What share of P replaced by As puts the maximum zone-centre vibration frequency of ZnSiP2 (I-42d) at 461 cm⁻¹? Within 3 cm⁻¹ is good enough. We try settings one by one with PBEsol in the unnamed code. We can't pick any setting we like. We can run at 0, 25, 50, 75 and 100 %, and only there.

The first run is at 0 %, and it gives 483 cm⁻¹. The first run used the extreme setting. Its value came out too high. That leaves one direction. We try 25 % and get 479 cm⁻¹.

That step went the right way, but not far enough. So we go further, to 75 %. We get 452 cm⁻¹. Put a straight line through those two points. The target sits at roughly 58 %. We run 50 %, the nearest setting, and get 459 cm⁻¹. This one is within the tolerance. So we are finished. It took four runs.

This table collects the runs we just went through, in order.

| share replaced (%) | max. vibration at Γ (cm⁻¹) |
|---|---|
| 0 | 483 |
| 25 | 479 |
| 75 | 452 |
| 50 | 459 |